Using r2SCAN+D4 in the unnamed code, we calculate the minimum direct gap of one candidate after another from 10 crystals of four elements until one comes within 0.1 eV of 2.3 eV. Each candidate's formation energy, known from earlier work of this kind, is given in the table that follows.

| candidate | structure | formation energy (eV/atom) |
|---|---|---|
| Al2InSb2As | Cm | -0.31 |
| InGaZnO4 | Imma | -1.90 |
| Li4CuAgSb2 | R3m | -0.48 |
| AlGaAsP | Cm | -0.58 |
| Zn3Cd2SeS4 | I-4m2 | -0.92 |
| GaIn2As2P | Cm | -0.39 |
| Al5Ga3As4P4 | Cm | -0.34 |
| Ba4Cu2Se3O3 | Cm | -1.78 |
| GaInCdO4 | Imma | -1.81 |
| AlGa4InSb6 | R3 | -0.20 |

The choice is guided by earlier results for crystals of four elements, in which those with a higher formation energy mostly have a smaller minimum direct gap.

1. For the first candidate, Ba4Cu2Se3O3, the minimum direct gap comes out at 0.5 eV.
2. As the result lies below the target, the next choice is InGaZnO4, with a lower formation energy of -1.90 eV/atom. It gives 2.3 eV.

Since this agrees with 2.3 eV, the crystal sought has been found, after two runs.